Using CHGNet 0.3.0 in the chgnet package, we look for the biaxial strain in the (001) plane that brings the density of Ti6CN5 (P2/m) to 5.25 g/cm³, within 0.01 g/cm³. Keep in mind, though, that runs are possible at 0, +0.8, +1.6 and +2.4 % and nowhere in between.

First we try 0 %. That gives 5.28 g/cm³.

The value so far is too high, and since stretching a crystal usually lowers its density, the next setting to try is +1.6 %, which gives 5.21 g/cm³.

From the last two runs, a straight line suggests about +0.69 %. So +0.8 % is next, being the nearest we have, and it comes out at 5.25 g/cm³.

That result is within the tolerance, and the search ends.